Calculations with PBEsol in SIESTA 5.4.2 are used, one candidate at a time, to find which of 16 crystals of space group P4/mmm that contain oxygen reaches an effective electron mass of 0.39 mₑ, allowing 0.02 mₑ. Before these calculations, each structure was relaxed with PBE.

Earlier calculations have already provided the minimum direct gap of every candidate, summarised in the table that follows.

| candidate | minimum direct gap (eV) |
|---|---|
| BaSrZr2O6 | 3.4 |
| Ba2ZrSnO6 | 2.9 |
| BaSn2PbO6 | 1.1 |
| ScTaSn2O6 | 1.6 |
| Sr2TaAlO6 | 1.6 |
| Ba2TaAlO6 | 1.3 |
| BaCaZr2O6 | 3.4 |
| La3ScAl2O9 | 2.9 |
| La2ScInO6 | 2.8 |
| La2ScGaO6 | 3.0 |
| SrCaZr2O6 | 3.5 |
| Ba3ZrSn2O9 | 1.3 |
| LaYGa2O6 | 3.1 |
| Sr2ScTaO6 | 1.4 |
| La2ScAlO6 | 2.9 |
| LuYGa2O6 | 3.0 |

The choice is guided by earlier results for crystals of space group P4/mmm that contain oxygen, in which the minimum direct gap and the effective electron mass mostly rise together.

The search opens with BaSn2PbO6, for which the result is 0.17 mₑ. As the result is too low, the search moves to a larger minimum direct gap and takes Ba2ZrSnO6 (2.9 eV), which comes out at 0.38 mₑ. With this the result falls inside the tolerance, which identifies the crystal that was looked for.